The question here is at which pressure the minimum direct gap of NaBr (rock salt) reaches 7.944 eV, within 0.030 eV, and we answer it with GLLB-SC calculations in GPAW 26.7.0. The starting point is a set of structures relaxed with PBE, a different method from the one behind these results. Now, runs can be done at 0, 2, 4, 6 and 8 GPa, but not at any other setting.

Beginning at 0 GPa, the result is 7.803 eV. An extreme setting was tried first, and its value is too low. The search therefore moves to the remaining side, starting with 4 GPa, which yields 8.079 eV. Drawing a straight line through the last two points puts the target near 2.0 GPa, so we go to 2 GPa, the closest available setting, and get 7.944 eV. This lands close enough to 7.944 eV, so we are done after three runs.